Which of 11 crystals that contain potassium has a band gap of 2.7 eV, to within 0.1 eV? I answer it with PBE0@PBE in GPAW, one candidate after another. These values use structures that I first relax with r2SCAN. I start from the known mean atomic mass of the candidates, listed here.

```
candidate          mean atomic mass (u)
K2PtBr6 (Fm-3m)                   83.63
K3SbSe4 (R3c)                     69.37
K3TaO8 (I-42m)                    35.52
KNaNb2O6 (R3)                     34.39
K6NbSbSe8 (R3)                    67.56
KPO3 (R3m)                        23.61
KInS2 (R-3m)                      54.51
K3TaNb2O9 (Amm2)                  41.87
K2TeBr6 (Fm-3m)                   76.14
KInAg2F6 (Fm-3m)                  48.36
K2SnI4BrCl (I4mm)                 91.10
```

For crystals that contain potassium, earlier results show the band gap mostly falling as the mean atomic mass rises. I use this to pick the next candidate.

I start with KPO3, which gives 5.9 eV.

Too high, so I move to a higher mean atomic mass. K2TeBr6 has 76.14 u and comes out at 3.2 eV.

A linear estimate places the target at a mean atomic mass near 85.87 u. Among the remaining crystals, K2PtBr6 with 83.63 u is closest. It gives 2.8 eV.

That is within the tolerance, so this is the crystal the search was for.